This part of the data set asks at which strain along [001] under uniaxial stress the transverse strain of InN (rock salt) reaches -0.265 %, within 0.050 %. The answer comes from calculations with PBE in VASP. The data set contains runs for -1.6, -0.8, +0.8 and +1.6 %, and for no other settings.

The first setting tried is -1.6 %, and the result is 0.527 %. Because a crystal that is stretched in one direction usually shrinks across it, a value that is too high tells us which side to search next. The next setting is +0.8 %, with a result of -0.243 %. Since this falls within the tolerance, the search is complete.